The search runs over 11 crystals of space group C2/m. The target maximum zone-centre phonon frequency without LO shift is 99.42 cm⁻¹, within 20.00 cm⁻¹. One candidate at a time gets a PET-MAD-S 1.6 calculation in UPET.

Each candidate comes with a known mean atomic mass. The table shows these values.

```
candidate,mean atomic mass (u)
HgSn5Se6,105.66
Zn3Te2Se,88.39
W2MoSi6,70.24
Cs2BiSbTe4,138.37
Hf2V2CN3,64.11
CdPb5Te6,159.50
Zr2TiSnS8,50.46
RbAu3S2,123.42
WCS,75.97
HfNbAl6,54.16
CuAu3Sn4,141.16
```

Among crystals of space group C2/m, earlier results link the two properties. A higher mean atomic mass mostly comes with a lower maximum zone-centre phonon frequency without LO shift. That guides the next choice.

First up is Cs2BiSbTe4, which gives 128.67 cm⁻¹. The value is above the target. Next comes a crystal with a higher mean atomic mass: CuAu3Sn4, at 141.16 u. Its result is 203.34 cm⁻¹. The result for CuAu3Sn4 moved away from the target. That goes against the rule of thumb. So the mean atomic mass is not all that matters. Since the result exceeds the target, the next candidate should have a higher mean atomic mass. CdPb5Te6, at 159.50 u, is selected and yields 112.73 cm⁻¹. That result falls inside the tolerance. The search ends here with this crystal, after three runs.